Looking through crystals that contain silver for a given formation energy

Among 12 crystals that contain silver, which one reaches a formation energy of −0.8563 eV/atom within 0.0500 eV/atom? The formation energy is calculated for a single candidate at a time, using PBE+D3(BJ) in CP2K. Each candidate comes with a known mean atomic mass, as listed below.

| candidate | structure | mean atomic mass (u) |
|---|---|---|
| AgAuS | Fddd | 112 |
| AgAuICl | Pmm2 | 117 |
| Ag2Hg | P6/mmm | 139 |
| GaAgSeS | P-6m2 | 72 |
| Ag2SO4 | Fddd | 45 |
| AgSbS2 | R-3m | 73 |
| RbAgCl2 | P-3m1 | 66 |
| GaAgSeS | P3m1 | 72 |
| Cs2LiAgCl4 | P4mm | 65 |
| Ag2HgGeS4 | I-4 | 77 |
| Ag2GeO3 | Cmc2_1 | 56 |
| RbAgI2 | P-3m1 | 112 |

Within crystals that contain silver, earlier results show the mean atomic masses and formation energies mostly rising together, with a higher mean atomic mass usually meaning a higher formation energy. This is what guides our choice.

We start with AgSbS2, which gives −0.2579 eV/atom. Too high, so we move to a lower mean atomic mass and try Ag2SO4 (45 u). Its result is −0.8795 eV/atom. So this is the crystal in question, and no further candidates need to be checked.